The question addressed is which biaxial strain in the (001) plane brings the density of SrCu2O3 (Cmmm) to 5.527 g/cm³, within 0.010 g/cm³. Answers are obtained from PBE calculations carried out in Quantum ESPRESSO. Within this study, a crystal can be evaluated at -3, -2, -1 and 0 % only.

The first run, at 0 %, gives 5.328 g/cm³. So far the value is too low. It is known that stretching a crystal usually lowers its density. The search therefore moves to -1 %, and the result is 5.392 g/cm³.

A linear estimate from the last two runs places the target near -3.1 %. The closest setting available is -3 %, which yields 5.529 g/cm³. This value satisfies the tolerance, and the search therefore ends.